Task: find the share of Ba replaced by Sr at which BaPb (Cmcm) has a lattice parameter b of 4.849 Å ± 0.010 Å, using PBE in Quantum ESPRESSO. You can run the calculation at 0, 25, 50, 75 and 100 %, but at no other setting.

Starting point: 0 %, giving 4.877 Å.
Since the first run, at an extreme setting, came out too high, the search can only move in one direction. 25 % is next and yields 4.827 Å.
No setting reaches the target 4.849 Å within the tolerance. The target lies between the results for the neighbouring settings 0 % and 25 %, and the closer one is 25 % with 4.827 Å. Linear interpolation puts the target at about 14 %.